A Debye temperature of 394.1 K, within 10.0 K, is the target for a search among 16 crystals of space group P-62m. The calculations use PET-OMat-S in UPET 0.3.1, one candidate after another. The volume per atom of each candidate is known from earlier calculations and is listed below.

```
candidate	volume per atom (Å³)
Ti3Ir3Si2Ge	15.0
Ti3Co3SiGe2	13.5
Ti3Pd3Si2Ge	15.4
CoPdSi	12.7
VPdSi	14.3
MnFeSb	15.8
FeCoP	10.9
LaCdIr	23.4
TaMnSi	13.8
Zr3Co3SiGe2	15.3
CrGaP	13.2
NbMoSi	15.6
Hf3Co3SiGe2	14.9
ThNiPb	22.8
HfNb2Mo3N6	10.7
Y3VO6	17.3
```

Earlier results for crystals of space group P-62m show that those with a larger volume per atom mostly have a lower Debye temperature. This guides the choice among the candidates.

First comes LaCdIr. Its Debye temperature is 194.9 K. This is too low, so the next candidate has a smaller volume per atom: Y3VO6, at 17.3 Å³. It gives 344.0 K. By a linear estimate, the target lies at a volume per atom of about 15.3 Å³. The next candidate is Zr3Co3SiGe2, nearest at 15.3 Å³, with a result of 425.4 K. A straight line through the last two results puts the target at a volume per atom of about 16.1 Å³. Of the crystals left, MnFeSb comes nearest (15.8 Å³) and gives 205.1 K. To raise the result, a crystal with a smaller volume per atom is taken: Ti3Pd3Si2Ge (15.4 Å³). Its result is 391.5 K. Its result meets the target of 394.1 K within the tolerance, and the search among the crystals ends.